Finding the share of Mg replaced by Zn that gives MgTe (NiAs type) a target density

Goal of this workflow: a density of 6.70 g/cm³ (within 0.10 g/cm³) for MgTe (NiAs type), reached by adjusting the share of Mg replaced by Zn. Each run is an r2SCAN calculation in VASP. The set of settings that can be run is fixed to 0, 16.7, 50, 83.3 and 100 %.

To begin, we calculate at 83.3 %. The result is 6.39 g/cm³. We are below the target, but one run does not give us a slope. At 16.7 %, the next run gives 5.10 g/cm³. A straight line through the last two runs reaches the target at about 99 %. The nearest available setting is 100 %, which gives 6.76 g/cm³. Since the value is within the tolerance, the workflow stops at this point.